Searching crystals that contain magnesium for a wanted isotopically pure lattice thermal conductivity at 300 K

Using PET-OMat-S in UPET, we calculate the isotopically pure lattice thermal conductivity at 300 K of 16 crystals that contain magnesium one by one until we find an isotopically pure lattice thermal conductivity at 300 K of 19.0 W/(m K) within 2.0 W/(m K). For each candidate we already have the mean atomic mass, which is shown here.

| candidate | structure | mean atomic mass (u) |
|---|---|---|
| BaMg2AsP | P3m1 | 58.37 |
| Mg2SnO4 | Imma | 33.05 |
| MgSiN2 | R-3m | 20.10 |
| CaMg2AsP | P3m1 | 38.92 |
| Ba2MgWO6 | Fm-3m | 57.88 |
| MgHg2S3 | Imm2 | 86.94 |
| MgCdHgSe3 | P3m1 | 95.70 |
| MgZnO2 | P3m1 | 30.42 |
| Mg3Sb2 | P-3m1 | 63.29 |
| SrMg2Bi2 | P-3m1 | 110.84 |
| SrMg2As2 | P-3m1 | 57.21 |
| MgPbSe2 | R-3m | 97.36 |
| MgAl2C2 | P-3m1 | 20.46 |
| LiMgSb | P6_3mc | 51.00 |
| Mg2SnO4 | Pbam | 33.05 |
| SrMg2Sb2 | P-3m1 | 75.95 |

For crystals that contain magnesium, earlier results suggest a simple rule: a higher mean atomic mass usually means a lower isotopically pure lattice thermal conductivity at 300 K. We let this rule steer the search.

1. We start with MgPbSe2 and obtain 1.2 W/(m K).
2. The result is below target, so Mg3Sb2, with a lower mean atomic mass of 63.29 u, is next. It gives 1.1 W/(m K).
3. Against the expected trend, Mg3Sb2 takes us further from the target. The mean atomic mass alone does not decide the outcome, and we go on. As the value falls short of the target, the next candidate is chosen with a lower mean atomic mass. This is MgZnO2 (30.42 u), which yields 43.7 W/(m K).
4. A straight line through the last two results puts the target at a mean atomic mass of about 49.48 u. Of the crystals left, LiMgSb comes nearest (51.00 u), and it gives 3.1 W/(m K).
5. Drawing a straight line through the last two results, we expect the target at a mean atomic mass of roughly 42.94 u. We take CaMg2AsP (38.92 u) and obtain 4.7 W/(m K).
6. With the value too low, the next choice is Mg2SnO4 (Imma), which has a lower mean atomic mass of 33.05 u and gives 19.6 W/(m K).

This is the crystal that meets the target of 19.0 W/(m K), so the search is complete.